The question here is which of 14 crystals that contain aluminium has a minimum direct gap of 1.913 eV, within 0.200 eV. The minimum direct gap was calculated with G0W0@PBE in VASP, for one candidate at a time. Before these calculations, the structures were relaxed with a different method, PBE. Before the search, the mean atomic mass of each candidate was already available. It is listed below.

```json
[
  {"candidate": "ScAl2InN4", "structure": "P3m1", "mean atomic mass (u)": 33.72},
  {"candidate": "AlB2N3", "structure": "Cm", "mean atomic mass (u)": 15.10},
  {"candidate": "LiAlO2", "structure": "P3m1", "mean atomic mass (u)": 16.48},
  {"candidate": "AlGa2As2P", "structure": "Imm2", "mean atomic mass (u)": 57.87},
  {"candidate": "AlGaIn2O6", "structure": "P-6m2", "mean atomic mass (u)": 42.23},
  {"candidate": "AlGa2N3", "structure": "P3m1", "mean atomic mass (u)": 34.74},
  {"candidate": "Al2Ga4Sb3P3", "structure": "P-4m2", "mean atomic mass (u)": 65.92},
  {"candidate": "Sc2AlIn3N6", "structure": "P1", "mean atomic mass (u)": 45.45},
  {"candidate": "TaNbAl2O8", "structure": "Cm", "mean atomic mass (u)": 37.98},
  {"candidate": "AlGaInP3", "structure": "P3m1", "mean atomic mass (u)": 50.74},
  {"candidate": "Mg2TaAlO6", "structure": "P4/mmm", "mean atomic mass (u)": 35.25},
  {"candidate": "AlGa3As2P2", "structure": "Amm2", "mean atomic mass (u)": 55.99},
  {"candidate": "LiAlAs2O7", "structure": "C2", "mean atomic mass (u)": 26.89},
  {"candidate": "AlInCu2O4", "structure": "P-3m1", "mean atomic mass (u)": 41.61}
]
```

For crystals that contain aluminium, earlier results indicate that the minimum direct gap is mostly smaller where the mean atomic mass is higher. The choice of candidates follows this trend. Starting with AlB2N3, we obtain a minimum direct gap of 4.683 eV. This is above the target, so we turned to AlInCu2O4, whose mean atomic mass of 41.61 u is higher. Its result is 2.401 eV. The linear estimate based on the last two results is a mean atomic mass of about 47.28 u. We therefore calculated Sc2AlIn3N6, whose mean atomic mass of 45.45 u is the closest among those left, and obtained 2.445 eV. Here the rule of thumb does not hold: Sc2AlIn3N6 moves the result away from the target. Other factors besides the mean atomic mass evidently matter, and the search continues. Since the result is too high, we moved to a higher mean atomic mass and calculated AlGa3As2P2 (55.99 u), obtaining 1.816 eV. This crystal is the one we were looking for, and the search ends here.